Calculations with G0W0@PBE, run in VASP, are used to locate the strain along [110] under uniaxial stress at which the minimum direct gap of MgO (rock salt) comes to 7.063 eV, with a tolerance of 0.020 eV. Before these calculations, all structures were relaxed with PBEsol. Calculations are available at 0, +1.2, +2.4 and +3.6 % and at no other settings.

The search opens with a run at +3.6 %, which gives 6.745 eV.

The first run was placed at one end of the range of settings, and its result came out too low. Only settings on one side are left to try, so the search moves to +1.2 %, which gives 7.062 eV.

Thus +1.2 % is the setting sought, with a value of 7.062 eV, found after two runs.